**Maximum zone-centre phonon frequency without LO shift among crystals of space group P-6m2**

Among 9 crystals of space group P-6m2, one is sought whose maximum zone-centre phonon frequency without LO shift equals 716.0 cm⁻¹, to within 20.0 cm⁻¹. Candidates are calculated one after another with MACE-MPA-0, using MACE. Earlier calculations provide the volume per atom of each candidate, as listed in the following table.

\begin{tabular}{lr}
\hline
candidate & volume per atom (Å³) \\
\hline
Lu2ScAlO6 & 12.3 \\
Sc2CdPbO6 & 14.1 \\
Ca3HfAs2C & 25.1 \\
YGaIn2Te6 & 35.7 \\
K3ICl2 & 36.7 \\
Cs3ICl2 & 48.3 \\
Ru4SiGe & 13.7 \\
TaNb3C4 & 13.2 \\
Sc2InP3 & 19.9 \\
\hline
\end{tabular}

Prior results for crystals of space group P-6m2 suggest that the maximum zone-centre phonon frequency without LO shift is mostly lower where the volume per atom is larger, and the search makes use of this relation.

The search begins with Sc2InP3, for which the calculation gives 305.8 cm⁻¹. This result is too low, so a crystal with a smaller volume per atom is taken next: Lu2ScAlO6, whose volume per atom is 12.3 Å³. It gives 782.8 cm⁻¹. Joining the last two results by a straight line indicates a volume per atom of roughly 13.4 Å³ for the target. The nearest remaining candidate is TaNb3C4 (13.2 Å³), which gives 510.7 cm⁻¹. Taken together with the guiding rule, the results place the volume per atom of the desired crystal between 12.3 Å³ and 13.2 Å³, in keeping with the target of 716.0 cm⁻¹. No candidate yet to be examined has a volume per atom in this range, and the search therefore concluded without a result. Of the crystals computed, Lu2ScAlO6 came closest, with 782.8 cm⁻¹.